# Searching crystals of space group P1 for a target effective electron mass

Among 10 crystals of space group P1, we search for one whose effective electron mass is 0.414 mₑ within 0.050 mₑ. The candidates are calculated one by one with PBE, using CP2K 2026.2. Before these calculations, the structures were relaxed with a different method, PBEsol.

The candidates and their band gap, as known from earlier calculations, are these:

```json
[
  {"candidate": "LaYSiGeO7", "band gap (eV)": 4.446},
  {"candidate": "Zr3HfO8", "band gap (eV)": 3.769},
  {"candidate": "ZrSi2GeO8", "band gap (eV)": 4.578},
  {"candidate": "Mg4SiGeSn2N8", "band gap (eV)": 2.056},
  {"candidate": "HfSiGe4Sn2O16", "band gap (eV)": 3.064},
  {"candidate": "HfSi4Ge3O16", "band gap (eV)": 4.482},
  {"candidate": "MgZn3Si4N8", "band gap (eV)": 3.518},
  {"candidate": "YScTa2O8", "band gap (eV)": 3.352},
  {"candidate": "Mg4ZrSi2SnN8", "band gap (eV)": 2.678},
  {"candidate": "Si8GeSn3", "band gap (eV)": 0.376}
]
```

In crystals of space group P1, as earlier results show, the effective electron mass is mostly larger when the band gap is larger. This served as our guide in the search.

Our first candidate, Mg4ZrSi2SnN8, gives an effective electron mass of 0.350 mₑ. To bring the value up, we take YScTa2O8, which has a larger band gap (3.352 eV). This gives 2.129 mₑ. A linear estimate from the last two results gives a band gap of about 2.702 eV. The closest remaining candidate is HfSiGe4Sn2O16, at 3.064 eV. It gives 0.584 mₑ. It is worth recording how this search ended. The runs completed so far, read alongside the search rule, indicate that the crystal we are looking for should have a band gap between 2.678 eV and 3.064 eV. None of the remaining candidates lies in that window, so the search closes without a result. Of the crystals computed, Mg4ZrSi2SnN8 came closest, with 0.350 mₑ.